We look for a crystal with a maximum atomic spin moment of 6.80 μB, give or take 0.10 μB, among 10 crystals of two elements. The maximum atomic spin moment is computed for one candidate after another, with PBEsol in VASP.

The table below lists the density of states near the Fermi level for each candidate, taken from earlier calculations.

| candidate | DOS within 0.2 eV of the Fermi level (states/eV per atom) |
|---|---|
| GdCu5 (P6/mmm) | 0.59 |
| Fe5Co2 (C2/m) | 0.70 |
| ErHf (WC type) | 3.90 |
| MnTe (wurtzite) | 0.66 |
| Ni2Rh7 (P-31m) | 1.68 |
| Ni7Au (Fm-3m) | 1.70 |
| Co4N (P-43m) | 1.09 |
| In4Mo (Immm) | 0.60 |
| FeCo5 (Cm) | 0.93 |
| Mn3Al4 (Immm) | 0.72 |

Among crystals of two elements, a higher density of states near the Fermi level has mostly gone with a smaller maximum atomic spin moment in earlier results. We use that to guide the choice. To start, we calculate Ni7Au and get 0.67 μB. Too low a value calls for a lower density of states near the Fermi level. The candidate GdCu5, with 0.59 states/eV per atom, is calculated next and gives 6.82 μB. With that, the crystal we were after is found, after two runs.